Search over biaxial strain in the (001) plane for Ti7NiSi8 (Pm). Target density: 4.435 g/cm³ within 0.006 g/cm³. Each run is a PET-OMat-S calculation in UPET. The available settings are -2.25, -1.5, -0.75 and 0 %. No others can be run.

The search starts at -1.5 %, which gives 4.478 g/cm³. Stretching a crystal usually lowers its density. The value so far is too high. So -0.75 % is tried next. It gives 4.434 g/cm³. This lies within the tolerance. The search ends.